Which of 10 crystals that contain antimony has a maximum zone-centre phonon frequency without LO shift of 176.1 cm⁻¹, within 20.0 cm⁻¹? The maximum zone-centre phonon frequency without LO shift is calculated with PET-OMat-S in UPET 0.3.1, one candidate at a time.

The table below collects the mean nearest-neighbour distance of the candidates, as found in earlier calculations.

```
candidate   structure  mean nearest-neighbour distance (Å)
Na3SbTe4        Pm-3m                                 3.16
Al2Ni4BiSb         Pm                                 2.50
Mg3Cd3Sb4       P-42m                                 2.92
Ti2BiSbO6          Cm                                 1.99
Li3Sb           Fm-3m                                 2.84
In5BSbAs4P         Pm                                 2.48
Al4GaSb5           Cm                                 2.70
Al3InSb3As         Cm                                 2.62
Al4GaSb5          R3m                                 2.70
Au5Sb             R32                                 2.95
```

Since earlier results for crystals that contain antimony show that those with a larger mean nearest-neighbour distance mostly have a lower maximum zone-centre phonon frequency without LO shift, the mean nearest-neighbour distance of each candidate offered a guide to where its maximum zone-centre phonon frequency without LO shift would lie.

The first candidate is Al2Ni4BiSb, and its maximum zone-centre phonon frequency without LO shift comes out as 315.4 cm⁻¹. This is too high, so a crystal with a larger mean nearest-neighbour distance is next: Li3Sb, whose mean nearest-neighbour distance is 2.84 Å. It gives 332.6 cm⁻¹. Against the rule of thumb, Li3Sb took the result further from the target. The mean nearest-neighbour distance is therefore not all that matters, and the search proceeds. With the value too high, a candidate with a larger mean nearest-neighbour distance follows. Na3SbTe4, whose mean nearest-neighbour distance is 3.16 Å, gives 169.2 cm⁻¹. This matches the target of 176.1 cm⁻¹, so the search stops with this crystal.